# Search over strain along [100] under uniaxial stress for a target uniaxial stress of CsCrP2Te7 (C2)

The question addressed is at which strain along [100] under uniaxial stress the uniaxial stress of CsCrP2Te7 (C2) reaches 0.270 GPa, within 0.060 GPa. This is answered by PBE calculations in VASP. Only the settings -2, -1, +1 and +2 % are available for the runs.

A first run was made at -2 %, giving -0.562 GPa. The value obtained so far is too low. Since more stretching needs more tensile stress, the next run is made with -1 %, which gives -0.283 GPa. The linear estimate based on the last two runs is about +1.0 %. Since +1 % is the nearest available setting, it was chosen, giving 0.283 GPa. This agrees with the target of 0.270 GPa within the tolerance. The search is therefore completed, after three runs.